To find, among 10 crystals that contain tungsten, the one with a Debye temperature of 411 K, within 10 K, I calculated the candidates one by one using SevenNet-0 in SevenNet. The following table gives the mean nearest-neighbour distance of all the candidates, as found in earlier calculations.

| candidate | structure | mean nearest-neighbour distance (Å) |
|---|---|---|
| Ti4WN5 | Immm | 2.123 |
| Co3W3Si2Ge | P-62m | 2.385 |
| TaNbW2 | P2/m | 2.805 |
| VWC2 | P-6m2 | 2.147 |
| WSiC2 | P6_3mc | 1.918 |
| Mn3W | Fm-3m | 2.529 |
| ZrHf3W2N6 | R3 | 2.225 |
| TiTaW2 | F-43m | 2.784 |
| InCuW2O8 | P2 | 1.933 |
| Zr2TaWSi4 | Pm | 2.573 |

The choice was guided by earlier results for crystals that contain tungsten, where those with a larger mean nearest-neighbour distance mostly have a lower Debye temperature.

The search began with Mn3W, at 245 K. This was too low, which called for a smaller mean nearest-neighbour distance. I chose Ti4WN5 at 2.123 Å, and the result was 572 K. A linear estimate from the last two results gives a mean nearest-neighbour distance of roughly 2.323 Å, so I took Co3W3Si2Ge, the nearest of those left at 2.385 Å, and got 282 K. On a straight line through the previous two points the target falls at a mean nearest-neighbour distance of about 2.268 Å. Taking the nearest candidate left, ZrHf3W2N6 (2.225 Å), gave 416 K. That matches 411 K, so this crystal is the one the search was after.